Finding the pressure that gives Ca2TaBiO6 (I4/m) the wanted band gap

The question is at which pressure the band gap of Ca2TaBiO6 (I4/m) reaches 2.523 eV, within 0.008 eV. I answered it with PBE calculations in Quantum ESPRESSO. For reference, the setup only allows runs at 0, 2.5, 5 and 10 GPa.

Starting at 5 GPa, the result is 2.486 eV. The value is below the target, but a single run doesn't show the direction. A second run at 0 GPa gives 2.568 eV. Drawing a straight line through the last two results puts the target at roughly 2.7 GPa. The closest available setting, 2.5 GPa, gives 2.528 eV. That sits within the tolerance of the target, so no further runs are needed. Total: three runs.